The task is to find, among 15 crystals of space group P-3m1 that contain ruthenium, a crystal whose c-axis product of resistivity and mean free path is 9.457 ×10⁻¹⁶ Ω m², to within 0.600 ×10⁻¹⁶ Ω m². Each candidate is calculated in turn with PBE in VASP 6.6.1.

The table below lists the volume per atom of each candidate, taken from earlier calculations.

```
candidate	volume per atom (Å³)
Al3CoRu2	12.966
Sc3Cu2Ru	17.058
Al2CuRu3	13.378
Ru2Ge3	16.092
ScAl2Ru3	14.561
Sc3CuRu2	16.731
Al3Rh2Ru	13.459
IrRu	14.154
CoRu	12.480
Al3Ni2Ru	12.639
Al3Ru	15.447
TiAl2Ru3	13.909
PdRu	14.489
NiRu	12.558
Sc2AlRu3	15.544
```

Since earlier results for crystals of space group P-3m1 that contain ruthenium show that a larger volume per atom mostly goes with a larger c-axis product of resistivity and mean free path, we can use the volume per atom to guide the choice.

Our first choice is NiRu, and its c-axis product of resistivity and mean free path turns out to be 5.067 ×10⁻¹⁶ Ω m². That is too low, so the next candidate should have a larger volume per atom: Al2CuRu3, at 13.378 Å³. It gives 9.466 ×10⁻¹⁶ Ω m². This crystal therefore meets the target, and the search stops after two runs.